Among 13 crystals that contain tantalum, we seek one whose basal-plane Drude plasma energy is 8.94 eV, within 0.20 eV. Calculations with PBE in Quantum ESPRESSO 7.5 check the candidates one at a time.

Past calculations have worked out the volume per atom for each of these crystals. The table below collects them.

```
candidate,structure,volume per atom (Å³)
ZrTaC2,P4/mmm,12.008
TaSiC2,P-4m2,12.489
TaNbN,P3m1,13.685
TaN,NiAs type,10.893
TaB2,P6/mmm,9.207
TaNbC2,P4/mmm,11.225
TaNi2,I4/mmm,13.254
TaVN2,P3m1,11.919
TaNbCN,R3m,11.112
HfTaC2,P4/mmm,11.816
TiTaCN,P4/mmm,10.443
TaMoN,P3m1,13.006
Ta2C,CdI2 type,13.944
```

Earlier results give a useful hint, at least for crystals that contain tantalum. The volumes per atom and basal-plane Drude plasma energies mostly move in opposite directions. So a candidate with a larger volume per atom likely has a lower basal-plane Drude plasma energy.

We start with TaSiC2. The result is 4.97 eV. The result is below the target. We turn to a crystal with a smaller volume per atom: TiTaCN, at 10.443 Å³. Its result is 7.54 eV. A straight line through the last two results puts the target at a volume per atom of about 9.328 Å³. Of the crystals left, TaB2 comes closest, at 9.207 Å³. It gives 8.89 eV. This is the crystal the search was looking for.